The question is which of 14 crystals of four elements reaches an effective electron mass of 0.09 mₑ, give or take 0.02 mₑ. Each candidate gets its own PBEsol calculation in VASP 6.6.1. The table below collects the band gap of the candidates, as found in earlier calculations.

<table>
<tr><th>candidate</th><th>structure</th><th>band gap (eV)</th></tr>
<tr><td>Na2Mg2SbAs</td><td>Pmma</td><td>1.0</td></tr>
<tr><td>Mg4PbTe4Se</td><td>R3m</td><td>1.4</td></tr>
<tr><td>Rb2BaZnF6</td><td>P4/mmm</td><td>3.9</td></tr>
<tr><td>Cd12TeSe2S9</td><td>P31m</td><td>0.4</td></tr>
<tr><td>Zn2GaCuS4</td><td>I-42m</td><td>1.3</td></tr>
<tr><td>Si2GeSnO8</td><td>Cmmm</td><td>2.5</td></tr>
<tr><td>Al4GaSb4As</td><td>Cm</td><td>0.7</td></tr>
<tr><td>Al3Ga2In2As7</td><td>I-4m2</td><td>0.7</td></tr>
<tr><td>LaYNb2O8</td><td>P2</td><td>3.4</td></tr>
<tr><td>K2InAgF6</td><td>Fm-3m</td><td>1.4</td></tr>
<tr><td>Al2Ga4As5P</td><td>P3m1</td><td>0.7</td></tr>
<tr><td>Zn2Be2Te3S</td><td>Cm</td><td>1.3</td></tr>
<tr><td>CsSr2AsCl2</td><td>P-6m2</td><td>0.5</td></tr>
<tr><td>Al3GaIn2N6</td><td>P3m1</td><td>0.7</td></tr>
</table>

Here's a helpful pattern: among crystals of four elements, the band gap and the effective electron mass tend to rise together. A larger band gap mostly means a larger effective electron mass.

We begin with Si2GeSnO8 and get an effective electron mass of 0.30 mₑ. The value being too high, the search turns to Mg4PbTe4Se, which has a smaller band gap (1.4 eV). Its calculated value is 0.65 mₑ. So Mg4PbTe4Se took us further from the target, even though band gap said otherwise. Band gap is only a rough guide, and the search continues. Since the result is above the target, we pick CsSr2AsCl2 with its smaller band gap of 0.5 eV. That gives 0.26 mₑ. Too high. Next is Cd12TeSe2S9, whose band gap is smaller at 0.4 eV, and it gives 0.09 mₑ. That's within the tolerance of the target, so we have found our crystal.